The goal is a mean nearest-neighbour distance of 2.743 Å for GeSb2Se4 (R-3m), give or take 0.001 Å. The question is what shear strain between [11-20] and [0001] gets there. We use LDA calculations in CP2K 2026.2 to find out. Runs were possible at a fixed set of settings only. These were 0, +1.12, +2.25 and +3.38 %.

At 0 %, the calculation gives 2.750 Å. The first run sat at one end of the range of settings, and its value was too high. That leaves only settings on one side. The next run uses +1.12 %. It gives 2.742 Å. The target is reached, and the search ends after two runs.